Search for the share of K replaced by Rb that yields a target density in KBi2 (I4_1/amd)

The share of K replaced by Rb at which the density of KBi2 (I4_1/amd) reaches 7.75 g/cm³, within 0.03 g/cm³, is determined from PBEsol calculations performed with Quantum ESPRESSO. Runs could be performed at 0, 25, 50, 75 and 100 % only.

A value of 7.23 g/cm³ results from the initial calculation at 0 %. The value from the first run at an extreme setting was found to be too low, which left settings on one side only. 25 % was taken next and gave 7.36 g/cm³.

The target is estimated at roughly 100 % by a straight line through the last two points. The calculation is performed at the nearest available setting, 100 %, giving 7.75 g/cm³. The target of 7.75 g/cm³ is thus met within the tolerance, and no further runs were required.

All runs described above are listed in the table below in the order in which they were performed.

| share replaced (%) | density (g/cm³) |
|---|---|
| 0 | 7.23 |
| 25 | 7.36 |
| 100 | 7.75 |